Task: among 11 crystals that contain yttrium, find one whose effective hole mass is 0.553 mₑ, within 0.030 mₑ. The effective hole mass comes from PBEsol calculations in VASP 6.6.1, done one at a time. Previous calculations provide the band gap for all candidates:

```
candidate     structure  band gap (eV)
YSc2AlInN5         Imm2           0.70
YScAl2O6           Imm2           3.83
Y4AlGaIn4N10       P2/m           1.35
Y2ScInN4           P4mm           0.33
Y2Tl2TeS3            Cm           1.34
YTaO4          I4_1/amd           4.36
YScGa2O6          P-3m1           2.66
Y2Sc2InN5            P1           0.70
Y2Sc2GaN5           R3m           0.30
CsRbYTlCl6        F-43m           3.87
RbYSn2O6          I-42m           1.47
```

Previous results for crystals that contain yttrium suggest a link: a larger band gap mostly comes with a larger effective hole mass. The choice of candidates follows this.

For a start, RbYSn2O6 is taken. Its effective hole mass is 1.199 mₑ. The value lies above the target, so the next candidate needs a smaller band gap. YSc2AlInN5, with 0.70 eV, gives 0.435 mₑ. That is too low, so the next candidate has a larger band gap: Y2Tl2TeS3, with 1.34 eV. It gives 0.537 mₑ. This is the crystal the search was aiming for.